## Searching crystals that contain nitrogen for a target elastic constant C44

Among 15 crystals that contain nitrogen, we want the one that reaches an elastic constant C44 of 39 GPa, within 5 GPa. We compute the elastic constant C44 with PBE in SIESTA, one crystal after another. Earlier calculations tell us the formation energy of all the candidates. Let us write them down.

| candidate | formation energy (eV/atom) |
|---|---|
| LiRuN (P6_3mc) | −0.2416 |
| Sc3SnN (Pm-3m) | −1.2804 |
| Sc2Al2InN5 (R-3m) | −1.2647 |
| HfN (NiAs type) | −1.8737 |
| YScAlN3 (P3m1) | −1.6754 |
| Si3N4 (P6_3/m) | −1.1713 |
| Ga2PN (P-4m2) | −0.2798 |
| Sn3N4 (I-43d) | 0.2756 |
| YScN2 (P3m1) | −1.9028 |
| Li5GaTeN2 (P4/mmm) | −0.5377 |
| ScInN2 (P-4m2) | −0.9286 |
| MgZnNF (P3m1) | −1.1323 |
| ScAlN2 (P4/mmm) | −1.6088 |
| HfCuN2 (P3m1) | −0.7595 |
| HfTiN2 (P4/mmm) | −1.9339 |

We lean on a trend from earlier results. In crystals that contain nitrogen, the ones with a higher formation energy mostly show a lower elastic constant C44, and that tells us where to look. We start with HfTiN2, and its elastic constant C44 comes out at 137 GPa. The result is above the target, so we go for a higher formation energy. With HfCuN2, at −0.7595 eV/atom, we get 37 GPa. So this is the crystal we are looking for, and we stop after two runs.